Using VASP with PBEsol, we search for the share of Au replaced by Hg at which the lattice parameter a of CuAuSn2 (P-3m1) equals 4.2322 Å within 0.0020 Å. Calculations are possible at 0, 11.11, 16.67 and 25 %, but not at any setting in between.

A first run at 25 % yields 4.2713 Å. At the extreme setting the value is too high. With no setting further out to try, the search has to continue on the opposite side, and 11.11 % is the next candidate. Its result is 4.2518 Å. The last step went in the right direction but not far enough, so the next run is at 0 %. It gives 4.2313 Å. That is within the tolerance, so the search finishes after three runs.